## A search over the biaxial strain in the (11-20) plane for a chosen volume per atom of Mn2NiSeS2 (P3m1)

At which biaxial strain in the (11-20) plane does the volume per atom of Mn2NiSeS2 (P3m1) reach 15.996 Å³, within 0.040 Å³? We answer this with a series of PET-OMat-S calculations in UPET. Because the runs could be performed only at -2, -1, 0, +1 and +2 %, the search for the wanted value is restricted to these settings.

A first calculation at +1 % gives 15.751 Å³. The value so far was too low. Because stretching a crystal usually gives it more volume, the next run used +2 %, which gave 15.985 Å³. This lies within the tolerance, so the search ends here.